**Onset of strong absorption among crystals with the cubic perovskite structure**

Among 8 crystals with the cubic perovskite structure, the target is an onset of strong absorption of 4.4 eV to within 0.1 eV. Calculations use mBJ in VASP and treat one candidate at a time. Before the property calculations, each structure was relaxed with HSE06. Earlier calculations already provide the minimum direct gap for each candidate. These values are:

| candidate | minimum direct gap (eV) |
|---|---|
| GeSiO3 | 3.317 |
| LaYO3 | 1.895 |
| TiGeO3 | 2.709 |
| LaInO3 | 1.810 |
| HfGeO3 | 2.643 |
| GeSnO3 | 3.231 |
| ZrGeO3 | 2.593 |
| LaAlO3 | 4.241 |

The search draws on a trend seen earlier for crystals with the cubic perovskite structure: a larger minimum direct gap mostly comes with a higher onset of strong absorption. The first candidate is TiGeO3, with an onset of strong absorption of 3.6 eV. The result falls short of the target. Moving to a larger minimum direct gap, we take GeSiO3 (3.317 eV), which gives 4.1 eV. Since the value is below the target, the next candidate has a larger minimum direct gap: LaAlO3 at 4.241 eV, giving 4.4 eV. This value matches the target of 4.4 eV within the tolerance, so the search ends with this crystal.